The task is to find the biaxial strain in the (0001) plane at which MgZn4CdO6 (P3m1) has a density of 5.223 g/cm³, within 0.007 g/cm³. The calculations are carried out with PBE in the unnamed plane-wave code. Calculations are possible at -0.8, 0, +0.8 and +1.6 %, but not at any setting in between.

The first run, at 0 %, gives 5.265 g/cm³. Our value is too high. It is known that stretching a crystal usually lowers its density, so the search continues with +1.6 %. This gives 5.179 g/cm³. A linear estimate from the last two runs puts the target at about +0.78 %. The nearest setting we can use is +0.8 %, giving 5.220 g/cm³. This result is close enough to the target, so no further runs are needed.

The following table gathers the runs described above, listed in the order they were done.

```
strain (%)  density (g/cm³)
0                     5.265
1.6                   5.179
0.8                   5.220
```